This section concerns the biaxial strain in the (001) plane needed for the maximum zone-centre phonon frequency without LO shift of Si7Ge (P-43m) to reach 505.2 cm⁻¹, within a tolerance of 1.0 cm⁻¹. I ran LDA calculations in GPAW 26.7.0 at successive settings. Calculations can be carried out only at the following settings: -2.25, -1.5, -0.75 and 0 %.

I started the search at −0.75 %, which gave 508.6 cm⁻¹.
The result is too high, but one point cannot show the direction of change, so I added a run at −1.5 %. This gave 514.4 cm⁻¹.
A linear estimate from the last two runs places the target near −0.31 %. I therefore ran at 0 %, the closest setting available, and obtained 503.0 cm⁻¹.
For the adjacent settings −0.75 % and 0 %, the results enclose 505.2 cm⁻¹ but remain outside the tolerance. I found the closest agreement for 0 %, with 503.0 cm⁻¹. Linear interpolation between −0.75 % and 0 % suggests that the target corresponds to about −0.29 %.